The strain along [0001] under uniaxial stress at which CuSn (NiAs type) attains a specified volume per atom

The aim is to find the strain along [0001] under uniaxial stress at which CuSn (NiAs type) attains a volume per atom of 17.500 Å³ (tolerance 0.020 Å³). Calculations with LDA in Quantum ESPRESSO 7.5 are used to answer this. The runs were restricted to -2, -1, 0, +1 and +2 %, and no other settings can be evaluated.

The run at 0 % returns 17.662 Å³. At this stage the result is too high. It is known that stretching a crystal usually gives it more volume. The search therefore moves to −1 %, where the value is 17.599 Å³. From the last two runs, a linear estimate puts the target at approximately −2.6 %. The nearest setting that can be used is −2 %, which gives 17.501 Å³. This lies within the tolerance, and the search ends here.